Among 14 crystals that contain indium, one with a maximum zone-centre phonon frequency without LO shift of 337 cm⁻¹, within 20 cm⁻¹, is sought. Candidates are calculated one at a time with PBEsol in GPAW 26.7.0.

The table lists the bulk modulus of each candidate from earlier calculations.

```
candidate	bulk modulus (GPa)
InSe (Pnnm)	32.71
AlInCu2O4 (C2/m)	160.80
Na2GaIn (F-43m)	28.03
InCuSeS (Pmm2)	69.99
ScInN2 (Pmmn)	196.40
GaInSbAs (Pmm2)	54.27
ScInO3 (P3m1)	154.40
InRh (CsCl type)	174.17
AlInBi2 (P-4m2)	39.79
AlInSbP (P3m1)	59.73
Al3InP4 (P-43m)	81.88
InCd2AuSe4 (I-42m)	56.68
KGaIn2 (F-43m)	31.07
ScInN2 (P3m1)	140.19
```

Among crystals that contain indium, a higher bulk modulus mostly goes with a higher maximum zone-centre phonon frequency without LO shift, according to earlier results. The search uses this.

First comes ScInN2 (P3m1), which gives 562 cm⁻¹. This is more than the target, which points toward a lower bulk modulus. InCuSeS, with 69.99 GPa, gives 282 cm⁻¹. A linear estimate from the last two results points to a bulk modulus of about 83.78 GPa. The nearest remaining candidate is Al3InP4, at 81.88 GPa, which gives 424 cm⁻¹. For a target of 337 cm⁻¹, the search rule and the results so far narrow the bulk modulus to between 69.99 GPa and 81.88 GPa. No untried candidate lies in this interval, so the search stops here. The closest result remains 282 cm⁻¹, for InCuSeS.